Target: band gap of 3.601 eV, tolerance 0.200 eV. Candidates: 12 crystals of four elements. Method: PBE. Program: Quantum ESPRESSO. Calculations are made one candidate at a time.

Values of mean nearest-neighbour distance for all candidates are available from earlier calculations and are given in the table.

<table>
<tr><th>candidate</th><th>mean nearest-neighbour distance (Å)</th></tr>
<tr><td>Y2Sc3Ga2N7 (Imm2)</td><td>2.2187</td></tr>
<tr><td>Li2TaNbO6 (Amm2)</td><td>1.9074</td></tr>
<tr><td>La2ScAlO6 (R-3)</td><td>2.0485</td></tr>
<tr><td>VGaSi2O8 (I-4m2)</td><td>1.6869</td></tr>
<tr><td>SrCaW2O8 (I-4)</td><td>1.9217</td></tr>
<tr><td>CaHfAl2O6 (Imm2)</td><td>1.9545</td></tr>
<tr><td>Cu2ZnSnS4 (I-42m)</td><td>2.3434</td></tr>
<tr><td>AlGaTlP3 (Imm2)</td><td>2.4328</td></tr>
<tr><td>Cs2CdHgCl6 (Fm-3m)</td><td>2.8912</td></tr>
<tr><td>ZrHf2CN2 (P-3m1)</td><td>2.2966</td></tr>
<tr><td>Ca3HfAs2C (P-6m2)</td><td>2.6314</td></tr>
<tr><td>TiSiCO6 (P2)</td><td>1.5142</td></tr>
</table>

In earlier results for crystals of four elements, crystals with a larger mean nearest-neighbour distance mostly had a smaller band gap, and this is used to direct the search.

Run 1, VGaSi2O8: 1.238 eV.

To raise the result, TiSiCO6 is chosen, whose mean nearest-neighbour distance is smaller (1.5142 Å). Its value is 3.664 eV.

TiSiCO6 meets the target with 3.664 eV. The search required two runs.